**Search among crystals with the Heusler structure for a crystal with a set density**

The question addressed is which of 9 crystals with the Heusler structure has a density of 3.900 g/cm³, within 0.500 g/cm³. The density is calculated one candidate at a time with OFR2 in VASP.

Known values of the mean atomic mass are available for every candidate, as listed here.

```
candidate  mean atomic mass (u)
CsNa2Bi                    97.0
CsNa2P                     52.5
Ta2RuW                    161.7
MnAg2Sn                    97.3
CsNa2Sb                    75.2
V2FeW                      85.4
CsNa2As                    63.5
LuPd2Sn                   126.6
Ta2WMo                    160.4
```

For crystals with the Heusler structure, it is known from earlier results that a higher mean atomic mass mostly goes with a higher density. Candidates are chosen with this in mind.

1. A first calculation was made for MnAg2Sn, giving 9.034 g/cm³.
2. The last result lies above the target, which points to a crystal with a lower mean atomic mass. CsNa2P, at 52.5 u, produces 3.310 g/cm³.
3. The linear estimate based on the last two results is a mean atomic mass of about 57.1 u. Since CsNa2As, with 63.5 u, comes nearest among the remaining candidates, it was chosen, and 3.813 g/cm³ was found.

With this result, the crystal sought is identified, and the search is stopped.